# Finding a target effective hole mass among crystals of space group R-3

Question: which of 8 crystals of space group R-3 has an effective hole mass of 0.760 mₑ, within 0.080 mₑ? Method: mBJ in VASP, one candidate per run. r2SCAN was used for the preceding structure relaxation. The minimum direct gaps of the candidates come from earlier calculations. They are as follows.

```
candidate	minimum direct gap (eV)
CaHgC2O6	4.75
SiSn3O8	2.75
AlInO3	4.63
AlInSe3	1.22
ScCu3Se3	1.32
AlInS3	2.72
In6WO12	4.04
La2TiSnO6	1.52
```

Earlier data on crystals of space group R-3 link the minimum direct gap to the effective hole mass. A larger minimum direct gap there mostly means a larger effective hole mass. This directs the search.

The first run is for ScCu3Se3. Its effective hole mass is 0.440 mₑ. The result is below the target. The next candidate should have a larger minimum direct gap. La2TiSnO6, at 1.52 eV, gives 0.719 mₑ. That is close enough to 0.760 mₑ. This crystal is the one looked for.